The task is to set the share of Ag replaced by Au so that the bulk modulus of MgAg (CsCl type) is 85.7 GPa, give or take 0.9 GPa. We use PET-OMAD-S calculations in UPET. The runs are limited to 0, 25, 50, 75 and 100 %.

The first run is at 50 %. It gives 76.7 GPa. That is too low. To find out which way to go, we make a second run at 75 %. The result is 81.0 GPa.

The result moved toward the target but fell short. We take a further step, to 100 %, and get 85.6 GPa. This is within the tolerance of the target, so the search ends.